The band gap of BaLiBi (P-62m) as a function of strain along [0001] under uniaxial stress

This section determines the strain along [0001] under uniaxial stress at which the band gap of BaLiBi (P-62m) reaches 0.561 eV, within 0.007 eV. The answer is obtained from PBE calculations in GPAW 26.7.0. The available runs are restricted to the settings -1, 0, +1 and +2 %.

A first calculation at 0 % gives 0.520 eV.

This is below the target, and a single run does not show in which direction to move. A second run is therefore made at +2 %. It gives 0.604 eV.

From the last two runs, a linear estimate puts the target at approximately +1.0 %. The next run is therefore at +1 %, the nearest setting available, and gives 0.565 eV.

The value is within the tolerance of the target, so the search stops here, after three runs in total.

The following table summarises every run in the order in which it was carried out.

```
strain (%),band gap (eV)
0,0.520
2,0.604
1,0.565
```